# Control of the mean nearest-neighbour distance of SrTiO3 (cubic perovskite) by the biaxial strain in the (001) plane

The task is to find the biaxial strain in the (001) plane at which SrTiO3 (cubic perovskite) has a mean nearest-neighbour distance of 2.1408 Å, within 0.0010 Å, using PET-OMat-S in UPET. Calculations are available only at the following settings: 0, +1.5, +3 and +4.5 %.

Starting at 0 %, the value comes out as 2.1347 Å.
Because stretching a crystal usually moves its atoms apart and the value so far is too low, +1.5 % is the setting to try next. It gives 2.1411 Å.
This is within the tolerance, which ends the search after two runs.
An interpolation between the runs gives about +1.43 % for exactly 2.1408 Å.